**Which biaxial strain in the (001) plane gives Sr3Zr3In2N2 (P-4m2) the wanted mean nearest-neighbour distance**

The goal is the biaxial strain in the (001) plane at which Sr3Zr3In2N2 (P-4m2) has a mean nearest-neighbour distance of 2.5586 Å, to within 0.0020 Å. Runs use PET-OMat-S in UPET 0.3.1. Settings available for runs: -2.4, -1.2, 0, +1.2 and +2.4 %. Intermediate values are not covered.

We start at -1.2 % and obtain 2.5489 Å.

So far the result is too low. It is known that stretching a crystal usually moves its atoms apart, so 0 % is the next setting to try. It gives 2.5573 Å.

The result lies within the tolerance, and the search ends after two runs.